The thickness of a film with (10-10) faces at which ZnPtSn2 (P-3m1) attains a density of states near the Fermi level of 0.42 states/eV per atom, within 0.01 states/eV per atom, is sought through calculations with PBE in GPAW. The computed data cover only the settings 3.8, 7.6, 11.4 and 15.2 Å.

The search starts at 3.8 Å, with 0.66 states/eV per atom. A value above the target at the outermost setting leaves settings on one side only. The next, 11.4 Å, yields 0.47 states/eV per atom.

Going further in the same direction, the run at 15.2 Å gives 0.42 states/eV per atom. This is within the tolerance of the target, and the search ends.

The runs are tabulated below in order of execution.

| thickness (Å) | DOS within 0.2 eV of the Fermi level (states/eV per atom) |
|---|---|
| 3.8 | 0.66 |
| 11.4 | 0.47 |
| 15.2 | 0.42 |